We are looking for a crystal among 12 single layers with an electron affinity of 4.458 eV, give or take 0.100 eV. Each candidate is calculated in turn with PBEsol+D3 in GPAW. All geometries were relaxed with r2SCAN+D3(BJ) beforehand. We start from the band gap of the candidates, which earlier calculations have already provided.

```
candidate,band gap (eV)
ZnCdH4O4,2.7
Sn3TeSe8,0.5
MgCl2,6.3
InSe,1.5
ZnPS3,2.2
AlHO2,5.0
PbI2,2.5
SnO,2.5
BiBrO,2.3
As2Se3,0.6
In2Te5,1.1
ZnGeCl6,2.6
```

To choose among the candidates, we lean on earlier results for single layers. In those, a larger band gap mostly came with a smaller electron affinity.

1. We start with SnO, which gives 2.843 eV.
2. Since that falls short, we go for a smaller band gap. As2Se3, with a band gap of 0.6 eV, gives 4.454 eV.

This is close enough to the target of 4.458 eV, so the search ends with this crystal after two runs.